One of 11 crystals that contain zinc is wanted with a band gap of 3.9 eV, within 0.2 eV. Candidates are calculated one at a time with PBE, using GPAW 26.7.0. The crystal structures used here had previously been brought to equilibrium with PBEsol. Each candidate comes with a known mean atomic mass, collected in the table below.

| candidate | structure | mean atomic mass (u) |
|---|---|---|
| Zn2CdAs2 | P-42m | 78.60 |
| Zn3As2S2Cl8 | C2/m | 46.25 |
| ScZnAlC2 | P-4m2 | 32.27 |
| Zn3TeSeS | Imm2 | 72.46 |
| ZnP2O6 | Cc | 24.81 |
| MgZnAl3GaO8 | R3m | 26.31 |
| MgZn2CdS4 | Pm | 49.46 |
| Sc4ZnCdO8 | R3m | 34.69 |
| Li4MgZnSiGeO8 | Pm | 21.63 |
| Zn2CdSe3 | P6_3mc | 80.01 |
| Zn3Mo | P6_3/mmc | 73.02 |

Among crystals that contain zinc, the mean atomic mass and the band gap tend to move in opposite directions in earlier results, so a higher mean atomic mass points to a smaller band gap. This helps decide where to look. The search starts with Zn3Mo, which gives 0.0 eV. That is too low, so the next candidate should have a lower mean atomic mass: ZnP2O6, with 24.81 u. It gives 4.9 eV. A straight line through the last two results puts the target at a mean atomic mass of about 34.65 u. Of the crystals left, Sc4ZnCdO8 comes closest with 34.69 u, and it gives 3.4 eV. On a linear estimate from the last two results, the target lies at a mean atomic mass near 31.40 u. ScZnAlC2, with 32.27 u, is the closest of the remaining crystals and gives 0.6 eV. Against expectation, ScZnAlC2 takes the value away from the target. The mean atomic mass alone cannot decide the matter, and the search goes on. Being too low, the result points towards a lower mean atomic mass, so MgZnAl3GaO8 is tried next. Its mean atomic mass is 26.31 u, and it yields 4.0 eV. This is within the tolerance of the target value, so this crystal is the answer.